**Finding the biaxial strain in the (001) plane that gives ZrSiS (P4/nmm) the wanted minimum optical phonon frequency**

The question is at which biaxial strain in the (001) plane the minimum optical phonon frequency of ZrSiS (P4/nmm) reaches 136.9 cm⁻¹, within 0.7 cm⁻¹. We answer it with PBEsol calculations in CP2K. Runs exist for -2.4, -1.2, 0, +1.2 and +2.4 %. Those are the only settings we can pick from.

So first we try 0 %. That gives 133.2 cm⁻¹. That's too low, but one run doesn't tell us which way to go, so we try +2.4 % next. It gives 125.5 cm⁻¹. If we draw a straight line through the last two runs, it reaches the target at about -1.2 %. The nearest setting we can use is -1.2 %, and that gives 137.2 cm⁻¹. This result is within the tolerance, which ends the search.